## Adjustment of biaxial strain in the (0001) plane to meet an in-plane stress specification for SiSn7 (P3m1)

The task is to locate the biaxial strain in the (0001) plane at which SiSn7 (P3m1) reaches an in-plane stress of -1.5 GPa, with a tolerance of 0.2 GPa. Calculations were done with PBEsol in VASP 6.6.1. Runs are available only at -1.5, -0.75, +0.75 and +1.5 %.

Run 1 was made at -0.75 % and gave -0.8 GPa.

At this stage the value is too high. Given that more stretching needs more tensile stress, -1.5 % is the setting to try. It returns -1.6 GPa.

The result meets the target (-1.5 GPa) within tolerance. Search complete.